**Biaxial strain in the (0001) plane required for a given minimum direct gap of Al2Ga3N5 (R3m)**

For Al2Ga3N5 (R3m), the biaxial strain in the (0001) plane is varied until the minimum direct gap equals 2.792 eV within 0.008 eV. Each run uses r2SCAN+rVV10 in VASP. All calculations start from structures relaxed earlier with r2SCAN. The available settings are restricted to -0.75, 0, +0.75 and +1.5 %.

At 0 %, the first calculation yields 2.751 eV.

Too low. A second run at -0.75 % is needed to see which way the value moves. It gives 2.796 eV.

That lies within the tolerance, so no further run is needed. Total: two runs.

By interpolation, the value would equal 2.792 eV exactly at about -0.683 %.